**Matching a target electron affinity among films that contain arsenic**

The aim is to find, among 9 films that contain arsenic, one with an electron affinity of 3.697 eV, give or take 0.020 eV. Candidates are calculated one by one with PBE+D3(BJ) in VASP 6.6.1. Before these calculations, the crystal structures were relaxed with r2SCAN.

For every candidate, earlier calculations provide the band gap, listed below.

| candidate | crystal structure | film | band gap (eV) |
|---|---|---|---|
| Al5SbAs3P(11-20) | R3m | 8.1 Å | 0.98 |
| Al5AsP4(100) | Imm2 | 3.9 Å | 2.25 |
| Ga2BAs3(11-20) | P3m1 | 7.7 Å | 0.77 |
| AlGaInAs3(11-20) | P3m1 | 8.2 Å | 1.17 |
| AlGa2Sb2As(100) | Imm2 | 8.6 Å | 0.51 |
| GaInAs2(11-20) | R3m | 8.3 Å | 1.03 |
| AlGaIn4As6(010) | Cm | 18.9 Å | 0.52 |
| GaAs(11-20) | wurtzite | 10.2 Å | 1.26 |
| Al4Sb3As(11-20) | R3m | 4.3 Å | 1.60 |

Among films that contain arsenic, a larger band gap has mostly gone with a smaller electron affinity in earlier results. That is used here to pick candidates. The first candidate is AlGaInAs3(11-20), with an electron affinity of 3.917 eV. The result is above the target. Moving to a larger band gap, we try Al4Sb3As(11-20) (1.60 eV), which gives 3.679 eV. This crystal meets the target, so the search is done.